Searching among crystals of space group P-6m2 for a prescribed maximum zone-centre phonon frequency without LO shift

Which of 12 crystals of space group P-6m2 has a maximum zone-centre phonon frequency without LO shift of 302.31 cm⁻¹, within 20.00 cm⁻¹, is examined here with SevenNet-l3i5+D3(BJ) in SevenNet 0.13.0, the maximum zone-centre phonon frequency without LO shift being calculated for one candidate at a time. Earlier calculations provide the bulk modulus for each candidate, as summarized below.

| candidate | bulk modulus (GPa) |
|---|---|
| Sc2AlInO6 | 174.84 |
| YSc2AlO6 | 165.42 |
| MoTeSe | 46.09 |
| GaInS2 | 35.43 |
| YBe2N2Cl | 139.54 |
| GaInSeS | 34.55 |
| ScBe2N2Cl | 174.67 |
| KCdCClO3 | 48.15 |
| GaInCu2O4 | 149.05 |
| WMoSe2S2 | 57.84 |
| In2SeS | 34.02 |
| AlB5As6 | 47.25 |

Earlier results indicate that, within crystals of space group P-6m2, the maximum zone-centre phonon frequency without LO shift mostly rises with the bulk modulus: those with a higher bulk modulus have a higher maximum zone-centre phonon frequency without LO shift. The search was directed on this basis. A value of 710.82 cm⁻¹ is found for the first candidate, GaInCu2O4. The value is too high, and WMoSe2S2, having a lower bulk modulus of 57.84 GPa, is therefore examined. It gives 455.76 cm⁻¹. This result is too high, so a crystal with a lower bulk modulus is taken next: In2SeS, with a bulk modulus of 34.02 GPa. It gives 274.17 cm⁻¹. The last two results, joined by a straight line, indicate a bulk modulus of approximately 37.71 GPa. The candidate closest to this, GaInS2 (35.43 GPa), gives 307.15 cm⁻¹. This crystal is therefore the one that was sought, and the search was concluded after four runs.